Which of 11 crystals that contain indium has a formation energy of -0.288 eV/atom, within 0.060 eV/atom? To find out, we calculate the formation energy for one candidate after another with PBEsol in SIESTA 5.4.2. From previous calculations we already know the volume per atom of each candidate. These values are listed here.

```
candidate          volume per atom (Å³)
MgGaInSnN4 (Pm)                    13.9
Li4GaIn2As (R-3m)                  17.4
In3BP4 (Pmmm)                      19.1
InRuSn4 (I4/mcm)                   23.1
InPb3 (Fm-3m)                      29.8
ScInSeS2 (P2/m)                    22.6
CaIn2 (P6_3/mmc)                   26.3
Sc2AlInN4 (Pmmm)                   11.0
ScAl2InO6 (Imm2)                    9.8
GaInP2 (Pm)                        23.1
In8AuSb (C222)                     26.1
```

Earlier results for crystals that contain indium show that those with a larger volume per atom mostly have a higher formation energy, and this guides which candidate to try next.

The search begins with MgGaInSnN4, at -0.463 eV/atom.

Because the result is too low, we choose Li4GaIn2As next, whose volume per atom of 17.4 Å³ is larger. Its value is -0.345 eV/atom.

With this result the search is complete, as this crystal is the one we set out to find.